How the effective electron mass of NaLiS2 (P3m1) depends on biaxial strain in the (0001) plane: status of the search

The aim of this search is the biaxial strain in the (0001) plane that brings the effective electron mass of NaLiS2 (P3m1) to 0.500 mₑ within 0.004 mₑ. All runs use PBEsol in GPAW. I can only run calculations at the following settings: -1.5, -0.75, 0, +0.75 and +1.5 %.

I started at -1.5 %, which gives 0.448 mₑ. First run: extreme setting, value too low. Remaining settings lie on one side. Run at 0 % gives 0.489 mₑ. The linear estimate from the last two runs is about +0.40 %. At +0.75 %, the nearest setting I can use, the result is 0.499 mₑ. Since this is within the tolerance, no further runs were needed.

The following table gathers the runs discussed above, listed in the sequence in which I performed them.

| strain (%) | electron mass (mₑ) |
|---|---|
| -1.5 | 0.448 |
| 0 | 0.489 |
| 0.75 | 0.499 |